### Net spin moment per atom of Cu (fcc) as a function of share of Cu replaced by Co

At which share of Cu replaced by Co does the net spin moment per atom of Cu (fcc) reach 1.045 μB, within 0.090 μB? TPSS calculations in VASP 6.6.1 are used to find out. Before the property calculations, each structure was relaxed with PBE. Runs are available only at 25, 50, 75 and 100 %.

The first run, at 100 %, gives 1.683 μB. The first result, obtained at the outermost setting, exceeds the target. All remaining settings therefore lie in one direction, and the next run, with 50 %, gives 0.871 μB. With the target bracketed by 50 % and 100 %, the setting 75 % between them comes next. It yields 1.315 μB. Neither 50 % nor 75 % gives a result within the tolerance, although the target of 1.045 μB falls between them. These are neighbouring settings, so no other choice remains. The closest result is 0.871 μB, for 50 %, and a straight line between the two points reaches the target at about 60 %.